At which biaxial strain in the (001) plane does the minimum direct gap of NaF (rock salt) reach 7.32 eV, within 0.02 eV? This is determined here through r2SCAN calculations in VASP 6.6.1. Only the settings -2, -1, 0, +1 and +2 % are accessible to the calculations.

At 0 %, the initial calculation yields 7.41 eV.

Being too high, the result calls for a second run to establish the direction. At −1 %, the value is 7.50 eV.

A straight line through the last two runs reaches the target at about +1.0 %. The nearest available setting, +1 %, gives 7.31 eV.

The target is thereby reached within the tolerance, which ends the search after a total of three runs.